This page tracks a search: what biaxial strain in the (0001) plane brings the mean nearest-neighbour distance of Si3Ge4Sn (P3m1) to 2.4879 Å, to within 0.0009 Å? The calculations use GFN1-xTB in tblite. The workflow accepts only 0, +1.2, +2.4 and +3.6 % as settings, so the answer has to come from this list.

Our first run uses 0 % and returns 2.4748 Å. With the value too low, we turn to +1.2 %, because stretching a crystal usually moves its atoms apart. This run gives 2.4825 Å. A straight line through the last two runs reaches the target at about +2.0 %. The nearest available setting is +2.4 %, which gives 2.4884 Å. The result falls within the tolerance, and we stop after three runs.